At which biaxial strain in the (0001) plane does the strain normal to the plane of Ge3N4 (P6_3/m) come to 0.33 %? We accept results within 0.05 %. The calculations use PET-OMAD-S in UPET. The runs are limited to -1, -0.5, +0.5 and +1 %.

The first run is at -0.5 %. It gives 0.24 %.

The result was too low, so the setting had to change. From physics, a crystal that is stretched in a plane usually gets thinner across it. This points to -1 %, which gave 0.48 %.

-1 % and -0.5 % are neighbouring settings. Their results enclose the target of 0.33 %. Still, both miss the tolerance. The nearer result is for -0.5 %, at 0.24 %. A straight line between them meets the target at about -0.69 %.